The aim is to find, among 12 crystals that contain oxygen, one with a maximum lasting d-shell moment of 1.91 μB, within 0.07 μB. Candidates are calculated one by one with PBEsol+DMFT in w2dynamics. The crystal structures had been relaxed beforehand with r2SCAN. The DMFT results are for the paramagnetic state at 600 K.

Previously calculated maximum instantaneous d-shell moment for each candidate:

| candidate | max. instantaneous moment of a d shell (μB) |
|---|---|
| CrWSbO (P4/nmm) | 3.731 |
| ScNiO3 (R-3c) | 1.366 |
| Sr3Ru2O7 (I4/mmm) | 1.834 |
| Ta2NiO6 (P4_2/mnm) | 1.901 |
| Ti6NO2 (P-31m) | 1.581 |
| NbPb2O4 (I4/mmm) | 1.409 |
| BaTiO3 (P2_1/m) | 1.208 |
| AlNi2Cu3O6 (C2/m) | 1.776 |
| MgNiO2 (P-6m2) | 1.924 |
| NiBiO3 (R-3c) | 1.373 |
| Ba3TiTa2O9 (P-3m1) | 1.374 |
| CuO (rock salt) | 0.963 |

Among crystals that contain oxygen, a larger maximum instantaneous d-shell moment mostly goes with a larger maximum lasting d-shell moment, according to earlier results. The search uses this.

For Ba3TiTa2O9, the first candidate, the maximum lasting d-shell moment comes out as 0.41 μB. The result falls short of the target. Next is a crystal with a larger maximum instantaneous d-shell moment, MgNiO2 (1.924 μB), which gives 1.90 μB. This crystal meets the criterion, so no further candidates are checked.